To locate the strain along [100] under uniaxial stress at which WMoO6 (Pmm2) attains a density of 5.485 g/cm³ within 0.008 g/cm³, we performed PET-OMat-S calculations in UPET 0.3.1 at several settings. Runs are available at -1.5, 0, +1.5 and +3 % and at no other setting.

The first run, at 0 %, gives 5.446 g/cm³. As the current result is too low and stretching a crystal usually lowers its density, the search continues on the side this indicates, with -1.5 %. That run gives 5.487 g/cm³. The target of 5.485 g/cm³ is thus met within the tolerance, which concludes the search. An interpolation between the calculated points indicates that the value would equal 5.485 g/cm³ at roughly -1.43 %.